The question is at which pressure the density of TiCrAlC (P3m1) reaches 4.81 g/cm³, to within 0.01 g/cm³. Calculations with SevenNet at the SevenNet-l3i5 level are used to answer it. Calculations are, however, available only at 0, 2, 4 and 6 GPa, so the answer must be drawn from these settings alone.

A first calculation at 0 GPa produces 4.61 g/cm³. It is known that pressure raises the density. As the result obtained so far is too low, the search moves accordingly to 2 GPa, where the value is 4.68 g/cm³. A linear estimate from the last two points places the target near 5.7 GPa, so the next run is at 6 GPa, the closest setting available. It gives 4.81 g/cm³. The target of 4.81 g/cm³ is thereby met to within the tolerance, and the search stops here.